For 11 point defects in crystals that contain oxygen, the change in volume per atom is calculated with PBE in VASP 6.6.1, candidate by candidate, until one reaches -1.328 % within 0.200 %. Earlier calculations provide the distance to the site's neighbours for the candidates as follows.

```
candidate   crystal structure                      defect  mean distance to neighbours (Å)
NaLiNb2O6                  R3  Ta-doped, cell of 40 atoms                           1.9173
SrCaW2O8                  I-4  Ta-doped, cell of 24 atoms                           1.8808
MgZnCdO3                 Imm2  Sb-doped, cell of 30 atoms                           2.1600
LuYO3                    P3m1  Zr-doped, cell of 30 atoms                           2.2606
LaYTa2O8                   P2                    6.25% Cl                           2.4224
Ir3WO8                   Immm  Bi-doped, cell of 24 atoms                           2.2413
Ag3AsO4                 P-43n   P-doped, cell of 32 atoms                           1.5703
MgO                 rock salt   F-doped, cell of 54 atoms                           2.2405
ZrTi2Pb3O9               Pmm2                     11.1% N                           2.0914
TaNbB2O8                I-4m2   W-doped, cell of 48 atoms                           2.0718
Zr2SiGeO8                 I-4  Ta-doped, cell of 24 atoms                           2.1831
```

In point defects in crystals that contain oxygen, the change in volume per atom is mostly larger when the distance to the site's neighbours is larger, as earlier results show. The search uses this trend to pick candidates.

The first run, for Sb-doped MgZnCdO3, yields a change in volume per atom of 1.206 %.

To lower the result, the search moves to a smaller distance to the site's neighbours, choosing Ta-doped NaLiNb2O6 (1.9173 Å). Its result is -0.177 %.

Too high. The next candidate, Ta-doped SrCaW2O8, has a smaller distance to the site's neighbours of 1.8808 Å and gives -0.172 %.

Contrary to the rule of thumb, Ta-doped SrCaW2O8 lies further from the target, which shows that distance to the site's neighbours alone does not decide. The search goes on. To lower the result, the search moves to a smaller distance to the site's neighbours, choosing P-doped Ag3AsO4 (1.5703 Å). Its result is -1.514 %.

This crystal meets the target of -1.328 %, found after four runs.